Out of 8 crystals that contain sulfur, we want the one with a band gap of 1.96 eV, within 0.03 eV. Calculations use HSE06@PBE in GPAW 26.7.0 and treat one candidate at a time. We did not relax the structures again, since they had already been relaxed with PBE+D3(BJ). The mean atomic mass is already known for every candidate and is listed below.

```
candidate,structure,mean atomic mass (u)
Al8Te2Se5S,P3m1,56.12
BiSbTeSeS,R3m,113.87
WMo3S8,P6_3/mmc,60.68
ZrHfSn2S8,Pm,63.63
GaIn3TeSe2S,P31m,91.47
GeSnS4,I4_1/a,53.26
Sn3SeS5,Cm,66.16
Bi2Se2S,R-3m,121.59
```

Earlier results for crystals that contain sulfur show that those with a higher mean atomic mass mostly have a smaller band gap. We use this to decide which candidate to try next.

The first candidate is WMo3S8, and its band gap comes out as 1.29 eV. As the value falls short of the target, the next candidate is chosen with a lower mean atomic mass. This is GeSnS4 (53.26 u), which yields 1.98 eV. This crystal matches the target of 1.96 eV, and the search ends after two runs.